Setting the mean nearest-neighbour distance of Ti2SiC (R-3m) by biaxial strain in the (10-10) plane

Using the unnamed code at the PBEsol level, we searched for the biaxial strain in the (10-10) plane giving Ti2SiC (R-3m) a mean nearest-neighbour distance of 2.2494 Å, within 0.0006 Å. Only -0.75, 0, +0.75 and +1.5 % can be used as settings for the runs.

A first calculation at 0 % yields 2.2475 Å. So far the result is too low, and stretching a crystal usually moves its atoms apart. That points to +1.5 %, which gives 2.2507 Å.

Linearly, the target should lie near +0.89 %. The closest setting available is +0.75 %, and it gives 2.2492 Å. That falls within the tolerance, which ends the search after three runs.